Screening yttrium vacancies by defect formation energy

We search 8 yttrium vacancies for a defect formation energy of 13.63 eV within 0.30 eV, calculating each candidate separately with r2SCAN+rVV10 in the unnamed plane-wave code.

The following table lists the maximum shift of a host atom for each candidate, taken from earlier calculations.

| candidate | crystal structure | defect | max. shift of a host atom (Å) |
|---|---|---|---|
| Y2CS | R-3m | Y vacancy, cell of 27 atoms | 0.224 |
| YIr2Si2 | I4/mmm | Y vacancy, cell of 24 atoms | 0.048 |
| YNbO4 | C2/c | Y vacancy, cell of 23 atoms | 0.370 |
| Y2Mn2O7 | Fd-3m | Y vacancy, cell of 43 atoms | 0.247 |
| Y3Sc4N7 | C2/m | Y vacancy (site 1 of 2), cell of 41 atoms | 0.232 |
| YTaO4 | P2/c | Y vacancy, cell of 23 atoms | 0.285 |
| LaY3O6 | P3m1 | Y vacancy (site 2 of 3), cell of 29 atoms | 0.602 |
| Y2ScAlO6 | R3 | Y vacancy (site 2 of 2), cell of 39 atoms | 0.343 |

For yttrium vacancies, earlier results link a larger maximum shift of a host atom to a higher defect formation energy in most cases, and the choice of the next candidate follows this trend.

1. First, we calculate the Y vacancy in YTaO4 and obtain 15.88 eV.
2. Since the value is too high, we move to a smaller maximum shift of a host atom and calculate the Y vacancy in Y2CS (0.224 Å), which yields 7.70 eV.
3. A straight line through the last two results puts the target at a maximum shift of a host atom of about 0.268 Å. Among the remaining candidates, the Y vacancy in Y2Mn2O7 comes nearest (0.247 Å), and it gives 13.73 eV.

This is the crystal the search looks for, so the search stops.